## Setting the mean nearest-neighbour distance of CoRuSi2 (P4/mmm) by biaxial strain in the (001) plane

The aim is to find the biaxial strain in the (001) plane at which CoRuSi2 (P4/mmm) has a mean nearest-neighbour distance of 2.4174 Å within 0.0030 Å, using PBEsol calculations in VASP. Runs are available only at -1.5, 0, +1.5 and +3 %.

We begin at 0 % and obtain 2.4339 Å. Because stretching a crystal usually moves its atoms apart, a value that is too high calls for a move toward −1.5 %. That run gives 2.4171 Å. This is within the tolerance, and the search ends. Interpolation gives about −1.47 % as the setting for exactly 2.4174 Å.